### Transverse speed of sound across crystals that contain germanium

Among 11 crystals that contain germanium, I searched for one with a transverse speed of sound of 4.8 km/s, within 0.1 km/s. The calculations used r2SCAN in the unnamed code, one candidate per run.

Earlier calculations give the mean nearest-neighbour distance of each candidate. Here they are:

```
candidate,structure,mean nearest-neighbour distance (Å)
SiGe4Sn3,P-43m,2.52
Ti2Pt2SiGe,P-4m2,2.55
Cu4GeTe5,R-3m,2.75
GeSn2Te2Se2,C2/m,2.88
ZrTi3Ni4Ge4,P-43m,2.44
GeO2,Pbcn,1.87
NiGe2,fluorite,2.46
KGeSb,P6_3mc,2.97
Si9Ge2Sn,Cm,2.38
TiMoGe2,P4mm,2.67
BaCuGe3,Fmm2,2.71
```

For crystals that contain germanium, earlier results link the two properties in opposite directions. Those with a larger mean nearest-neighbour distance mostly have a lower transverse speed of sound. I picked candidates on that basis. The search began with BaCuGe3. That gives 2.5 km/s. The result is below the target. I moved to a crystal with a smaller mean nearest-neighbour distance, GeO2 with 1.87 Å. It comes out at 4.8 km/s. So this is the crystal that meets 4.8 km/s.